I ask which of 11 films that contain indium has a band gap of 1.359 eV, within 0.060 eV, and calculate the band gap for one candidate at a time with PBEsol in GPAW. For each candidate, the table gives its mean nearest-neighbour distance from earlier calculations.

| candidate | crystal structure | film | mean nearest-neighbour distance (Å) |
|---|---|---|---|
| In3SbP2(100) | I-4m2 | 8.6 Å | 2.58 |
| GaIn2As3(11-20) | P3m1 | 4.2 Å | 2.50 |
| GaInSb2(11-20) | P3m1 | 4.4 Å | 2.65 |
| InAuSb2(11-20) | P3m1 | 4.3 Å | 2.66 |
| AlInS3(11-20) | R3c | 9.4 Å | 2.34 |
| AlInO3(010) | Cc | 6.1 Å | 1.79 |
| In2SbP(11-20) | P3m1 | 4.4 Å | 2.56 |
| AlGa2InCo4(110) | – | 8 Å, In at the surface | 2.43 |
| LiIn(110) | CsCl type | 18.9 Å | 2.94 |
| InTlS2(11-20) | P6_3/mmc | 9.6 Å | 2.64 |
| InCuTeS(11-20) | R3m | 8.4 Å | 2.40 |

The choice is guided by a trend seen earlier for films that contain indium. Where the mean nearest-neighbour distance is larger, the band gap is mostly smaller.

1. The first candidate is InTlS2(11-20), and its band gap comes out as 0.663 eV.
2. Since the result lies below the target, I choose a candidate with a smaller mean nearest-neighbour distance. It is InCuTeS(11-20) (2.40 Å), and the result is 0.176 eV.
3. This goes against the rule: InCuTeS(11-20) lies further from the target than before. So mean nearest-neighbour distance alone does not settle the matter, and I continue. To bring the value up I take AlInO3(010), whose mean nearest-neighbour distance of 1.79 Å is smaller. It yields 2.094 eV.
4. To bring the value down I take AlInS3(11-20), whose mean nearest-neighbour distance of 2.34 Å is larger. It yields 1.354 eV.

This crystal fits 1.359 eV, and it ends the search after four runs.